Search over biaxial strain in the (0001) plane for a chosen strain normal to the plane of HfTiBN (R3m)

I looked for the biaxial strain in the (0001) plane that gives HfTiBN (R3m) a strain normal to the plane of -0.599 %, allowing 0.060 % either way. The calculations use PET-MAD-S 1.6 in UPET 0.3.1. The available runs cover -1, -0.5, +0.5 and +1 % and nothing in between.

The run at -0.5 % comes out at 0.315 %.

With the value too high, I used what is known from physics: a crystal that is stretched in a plane usually gets thinner across it. That pointed me to +0.5 %, and the run gave -0.325 %.

Drawing a straight line through the last two results puts the target at about +0.93 %. At +1 %, the nearest setting I can use, the result is -0.636 %.

That is within the tolerance, so I ended the search here after three runs.